### Finding the biaxial strain in the (001) plane that gives ZnF2 (rutile) a target volume per atom

Calculations with PET-OMAD-S, done in UPET, are used to find the biaxial strain in the (001) plane at which the volume per atom of ZnF2 (rutile) comes to 11.83 Å³, within a tolerance of 0.01 Å³. For reference, the available settings are 0, +0.8, +1.6 and +2.4 %, and no others.

We begin at 0 %, which gives 11.63 Å³. The current value is too low. From physics, stretching a crystal usually gives it more volume, so the search steps to +0.8 %. This gives 11.73 Å³. A linear estimate from the last two runs puts the target near +1.60 %. The closest setting that can be used is +1.6 %, and it gives 11.83 Å³. This lies within the tolerance, so the search ends after three runs.